Crystals that contain oxygen screened for a wanted mean nearest-neighbour distance

We searched 12 crystals that contain oxygen for one with a mean nearest-neighbour distance of 1.86 Å, within 0.02 Å. Each candidate was calculated in turn with PET-OMAD-S+D3(BJ) in UPET. The table gives the mean atomic mass, known beforehand for all candidates.

| candidate | mean atomic mass (u) |
|---|---|
| H2SeO3 (P1) | 21.5 |
| RuO4 (C2/c) | 33.0 |
| Sr4S3O (Pm-3m) | 57.8 |
| TaNO (C2/m) | 70.3 |
| Nb2PbBi2O9 (I4/mmm) | 68.2 |
| ZrTe2O8 (P-3m1) | 43.1 |
| ScTaVAlO8 (I-4) | 36.0 |
| Na2CaV4O12 (P4/nbm) | 25.4 |
| HfSn3O8 (Pmmm) | 55.2 |
| KSi2BO6 (P2_12_12_1) | 20.2 |
| HfSiO4 (I4_1/a) | 45.1 |
| HfSnO4 (F-43m) | 60.2 |

The choice of candidates followed a trend from earlier results for crystals that contain oxygen. In these, the mean atomic mass and the mean nearest-neighbour distance mostly rise together.

TaNO was calculated first. It gives 1.94 Å. The result exceeds the target. HfSnO4, with its lower mean atomic mass of 60.2 u, gives 1.92 Å. The linear estimate for the mean atomic mass is 29.9 u. Among those left, RuO4 is closest, at 33.0 u. Its value is 1.69 Å. A linear estimate places the target near a mean atomic mass of 53.1 u. The closest remaining candidate is HfSn3O8, with 55.2 u, which gives 2.18 Å. A straight line through the last two results puts the target at a mean atomic mass of about 40.7 u. Of the remaining candidates, ZrTe2O8 comes nearest (43.1 u). It gives 1.87 Å. Its value matches 1.86 Å within the tolerance, so this crystal is the one we looked for.